Below, 9 films with (10-10) faces are examined one at a time until one has an ionisation energy within 0.060 eV of 5.889 eV. Each ionisation energy is calculated with PBEsol in VASP. Earlier calculations provide the band gap for all candidates. They are collected here.

| candidate | crystal structure | film | band gap (eV) |
|---|---|---|---|
| HgTe(10-10) | P3_221 | 5.2 Å | 0.330 |
| MgTe(10-10) | wurtzite | 7.9 Å | 2.483 |
| MgSe(10-10) | wurtzite | 18.3 Å | 2.502 |
| Pb4SeS3(10-10) | R-3m | 6.1 Å | 0.419 |
| CaLiP(10-10) | P-62m | 18.0 Å | 1.014 |
| HgSe(10-10) | wurtzite | 7.5 Å | 0.541 |
| TaSiC2(10-10) | P6_3mc | 5.5 Å | 0.187 |
| Ga5InN6(10-10) | P31m | 4.9 Å | 1.191 |
| CdS(10-10) | wurtzite | 3.6 Å | 1.994 |

Earlier results for films with (10-10) faces show that those with a larger band gap mostly have a higher ionisation energy. This guides the choice of the next candidate. We start with Ga5InN6(10-10). Its ionisation energy is 5.814 eV. Since the value falls short of the target, CdS(10-10) was taken next because of its larger band gap of 1.994 eV. The result is 5.737 eV. The result for CdS(10-10) moved away from the target, against the rule of thumb, so the band gap is not all that counts. The search continues. Since the value falls short of the target, MgTe(10-10) was taken next because of its larger band gap of 2.483 eV. The result is 5.902 eV. That matches the target of 5.889 eV, so this crystal is the one sought.